At which pressure does the band gap of AlPO4 (P3_121) come to 7.7 eV, within 0.1 eV? Calculations with r2SCANh in VASP 6.6.1 are used to answer this. Before these calculations, all structures were relaxed with PBEsol. Runs are possible at 0, 5, 10 and 15 GPa only, so the answer has to be one of these settings.

At 0 GPa, the first run yields 7.3 eV. With the first setting already at the limit of the range and its result too low, every remaining candidate lies on one side. Next in line is 10 GPa, with a result of 7.9 eV. A straight line through the last two runs reaches the target at about 6.7 GPa. The nearest available setting is 5 GPa, which gives 7.7 eV. Here the target of 7.7 eV is met within the tolerance, after three runs in total.